For K2TaNbO6 (R3m), we search for the biaxial strain in the (11-20) plane that brings the density to 5.97 g/cm³ within 0.02 g/cm³. Each run is a PBE calculation in VASP 6.6.1. The choice is limited to -4.5, -3, -1.5 and 0 %. Runs at other settings are not possible.

The search begins at 0 %, with a result of 5.62 g/cm³. The result so far is too low, and stretching a crystal usually lowers its density. On that basis the search continues with -3 %, which returns 5.85 g/cm³. The last two points, joined by a straight line, suggest about -4.6 %. We take the nearest available setting, -4.5 %, which gives 5.97 g/cm³. The result lies within the tolerance, which completes the search after three runs.

The following table gathers the runs described so far, in the sequence in which they were made.

| strain (%) | density (g/cm³) |
|---|---|
| 0 | 5.62 |
| -3 | 5.85 |
| -4.5 | 5.97 |